## A search over point defects in crystals that contain silicon for a set maximum gap near the Fermi level

We have 12 point defects in crystals that contain silicon. We look for one with a maximum gap near the Fermi level of 1.43 eV, within 0.20 eV. Each candidate is calculated separately with PBEsol, using Quantum ESPRESSO. Each candidate's distance to the site's neighbours is known from earlier calculations and is shown in the table.

```
candidate   crystal structure                      defect  mean distance to neighbours (Å)
Si2GeN4                P2_1/m  Se-doped, cell of 28 atoms                            2.407
SrSi6N8                  Imm2   C-doped, cell of 30 atoms                            1.783
Si3Ge3N8                  P-6  Al-doped, cell of 28 atoms                            1.844
SiO2                     Ima2                     4.17% N                            1.699
HfSi2SnO8               I-4m2   B-doped, cell of 36 atoms                            1.493
SiGeO4                   Cmmm  Sb-doped, cell of 24 atoms                            2.043
LaNbSi2O8               I-4m2  Ga-doped, cell of 48 atoms                            1.819
TiSi3O8                  Immm   P-doped, cell of 36 atoms                            2.216
Rb2SiF6                 Fm-3m   O-doped, cell of 36 atoms                            1.730
SiC                    P6_3mc   P-doped, cell of 32 atoms                            2.166
ZrHfSi2O8               I-4m2                      25% Ga                            1.812
ZrSi2Ge3N8               R-3m   C-doped, cell of 28 atoms                            1.858
```

Earlier results for point defects in crystals that contain silicon show that those with a larger distance to the site's neighbours mostly have a smaller maximum gap near the Fermi level. We use this to choose the next candidate. The search begins with Al-doped Si3Ge3N8, which gives 3.09 eV. We are too high. A crystal with a larger distance to the site's neighbours should help. Sb-doped SiGeO4 has 2.043 Å and gives 1.53 eV. The search ends here, since this crystal is the one we looked for.